I am looking for the strain along [001] under uniaxial stress at which the volume per atom of Ga3P2N (Cmc2_1) comes to 17.363 Å³ (within 0.010 Å³), using vdW-DF-cx in SIESTA. Runs are possible only at 0, +0.8, +1.6 and +2.4 %, so the answer has to come from these settings.

My first calculation was at +2.4 %. The result is 17.562 Å³.
The value so far was too high. Since stretching a crystal usually gives it more volume, I moved to +1.6 %, on the side this points to, and obtained 17.464 Å³.
Drawing a straight line through the last two results, I estimate the target at roughly +0.78 %. I ran the closest available setting, +0.8 %, and got 17.367 Å³.
This is within the tolerance, so I stopped the search after three runs.